# Finding a wanted band gap among crystals of space group Fm-3m

Among 10 crystals of space group Fm-3m, we look for a band gap of 10.9 eV, with a tolerance of 0.1 eV. The band gap is calculated with mBJ in VASP 6.6.1, one crystal after another. We took the structures as relaxed with r2SCAN and did not relax them again. For guidance, the table below gives the known mean atomic mass of each candidate.

| candidate | mean atomic mass (u) |
|---|---|
| Rb2NaAlF6 | 33.5 |
| Cs3Sb | 130.1 |
| Sr2HfPbO6 | 65.7 |
| Ba2HfTiO6 | 59.7 |
| Cs3As | 118.4 |
| NiWPb2O6 | 75.3 |
| ZrHfPb2O6 | 78.0 |
| Ba2ZrHfO6 | 64.0 |
| Ba2NiWO6 | 61.3 |
| Cs3Bi | 151.9 |

Among crystals of space group Fm-3m, a higher mean atomic mass has in earlier results mostly gone with a smaller band gap, and we use this to pick the next candidate.

For Cs3As, the first candidate, the band gap is 1.4 eV. Too low, so we pick a lower mean atomic mass. For Rb2NaAlF6, with 33.5 u, we get 10.8 eV. So this is the crystal that matches the target of 10.9 eV, and the search ends.